The task is to find the biaxial strain in the (010) plane at which Zn3HgSe4 (Pm) has a volume per atom of 23.927 Å³, within 0.020 Å³. The calculations are carried out with PBEsol in VASP. Calculations can only be run at the following settings: -1.5, -1, -0.5 and 0 %.

Starting at −1 %, we obtain 23.676 Å³. At this stage the value is too low. We know that stretching a crystal usually gives it more volume, so we move to 0 % and obtain 23.922 Å³. That is within the tolerance, so the search finishes after two runs.